Biaxial strain in the (010) plane required for a target volume per atom in BaCaPb4 (Pnma)

For BaCaPb4 (Pnma), the biaxial strain in the (010) plane giving a volume per atom of 35.34 Å³, within 0.10 Å³, is located through PET-OMat-S calculations in UPET 0.3.1. Calculations can be set up at 0, +1.5, +3 and +4.5 % and at no other settings.

Starting at 0 % gives 34.70 Å³.

The value is too low. Since stretching a crystal usually gives it more volume, the next run uses +3 %, which gives 36.02 Å³.

From a straight line through the last two points, the target lies near +1.5 %. At +1.5 %, the nearest setting, the result is 35.34 Å³.

That meets the target within the tolerance. The search stops here after three runs.